Searching crystals of space group Fm-3m for a chosen volume per atom

We look for a crystal with a volume per atom of 37.747 Å³ within 1.000 Å³ among 11 crystals of space group Fm-3m. Each candidate gets its own PET-OMat-S calculation in UPET. We start from the known mean atomic mass of all candidates:

| candidate | mean atomic mass (u) |
|---|---|
| K2NaAlH6 | 13.42 |
| Cs2SnI6 | 127.33 |
| Na2PtI6 | 111.38 |
| Ba2ZrTiO6 | 50.97 |
| K2WCl6 | 52.75 |
| Cs2NaYBr6 | 85.71 |
| Ba2ZrGeO6 | 53.45 |
| La2MnCoO6 | 48.77 |
| Rb2SnCl6 | 55.82 |
| InAu6Sn | 176.92 |
| ZrCoF6 | 33.02 |

Among crystals of space group Fm-3m, a higher mean atomic mass mostly goes with a larger volume per atom, according to earlier results. This guides our choice of candidates.

The search begins with K2NaAlH6 and obtains 13.405 Å³. Too low, so we turn to a higher mean atomic mass and pick Cs2NaYBr6 (85.71 u). The result is 38.039 Å³. The result satisfies the target 37.747 Å³, so the search ends here. It takes two runs.